This section finds the shear strain between [1-100] and [0001] at which the band gap of Al4AsP3 (R3m) comes to 1.653 eV, within 0.010 eV, using calculations with BLYP in SIESTA. Calculations are available only at 0, +2.25, +4.5 and +6.75 %.

The first run, at 0 %, gives 1.696 eV.

The search began at the end of the range of settings, where the result came out too high. This leaves settings on one side only. With +2.25 % the calculation gives 1.655 eV.

Since the value is now within the tolerance, no further runs are needed. The search took two runs in all.